Using r2SCAN in VASP 6.6.1, we search for the biaxial strain in the (100) plane at which the effective electron mass of RuO4 (C2/c) equals 2.374 mₑ to within 0.005 mₑ. All crystal structures had first been relaxed with r2SCAN+D3(BJ), and the calculations were then carried out on those structures. Here the choice is limited: a run can be performed at -1.5, -0.75, 0, +0.75 and +1.5 %, and at no other setting.

Our first run is made at +0.75 % and returns 2.391 mₑ. The value is above the target, but from one run alone we cannot tell in which direction to go. A second run at -0.75 % gives 2.328 mₑ. If we draw a straight line through the last two results, it meets the target at roughly +0.35 %. We therefore run at 0 %, the closest setting available, and obtain 2.365 mₑ. The target of 2.374 mₑ falls between the results for 0 % and +0.75 %, two adjacent settings, and neither is close enough to count. We therefore report the closer one, 0 %, with 2.365 mₑ, and note that a linear estimate puts the target at about +0.26 %.